Target band gap among crystals that contain silicon

The question is which of 10 crystals that contain silicon reaches a band gap of 3.1 eV, within 0.1 eV. I compute the candidates one by one with HSE06@PBE in GPAW. The calculations start from structures previously relaxed with PBE. For all candidates, the mean atomic mass is known in advance:

| candidate | mean atomic mass (u) |
|---|---|
| Y3SiBrN4 (P-43m) | 47.9 |
| HfSiGe2O8 (P2) | 40.0 |
| Si7Ge (I-42m) | 33.7 |
| HfSiO4 (P-4m2) | 45.1 |
| Mg2SiO4 (I4/mmm) | 20.1 |
| HfSiSnO6 (P2) | 46.8 |
| SiPbO4 (I4_1md) | 49.9 |
| Si3GeO8 (P2/m) | 23.7 |
| K2Si2Ge2O7 (P-3m1) | 30.1 |
| Si3GeO8 (C2/m) | 23.7 |

My choice was guided by earlier results for crystals that contain silicon. In these, a higher mean atomic mass mostly comes with a smaller band gap.

My first calculation is for HfSiO4 and gives 3.8 eV. Too high, so next comes Y3SiBrN4 with a higher mean atomic mass of 47.9 u, giving 3.1 eV. This is the crystal I was looking for.